To find the strain along [001] under uniaxial stress that brings the minimum direct gap of B4SbAsP2 (Pmm2) to 0.919 eV, within a tolerance of 0.006 eV, a sequence of r2SCAN calculations was run with GPAW 26.7.0. Calculations are available only at -1, 0, +1 and +2 %, so the answer has to be drawn from these settings.

The first run, at 0 %, gives 0.932 eV. The result exceeds the target, but one run alone does not reveal which way to move, so a further calculation at +1 % follows and gives 0.963 eV. Since the last step led away from the target, the calculation is placed on the other side at -1 % and returns 0.902 eV. The target of 0.919 eV falls between the results for -1 % and 0 %, two neighbouring settings, and since neither is within the tolerance, the search concluded without a match. The closest result is that of 0 %, at 0.932 eV, while a straight line between the two points meets the target at about -0.4 %.